### Finding the pressure that gives YScAlN3 (Imm2) the wanted mean nearest-neighbour distance

At which pressure does the mean nearest-neighbour distance of YScAlN3 (Imm2) come to 2.129 Å, within 0.002 Å? Calculations with PBEsol in VASP 6.6.1 answer this. Runs are possible at 0, 4, 8 and 12 GPa and at no other setting.

A first run at 4 GPa gives 2.141 Å.

The value so far is too high. Since pressure usually brings the atoms closer together, the next run moves to 8 GPa, which gives 2.129 Å.

This meets the tolerance, and no further runs are needed.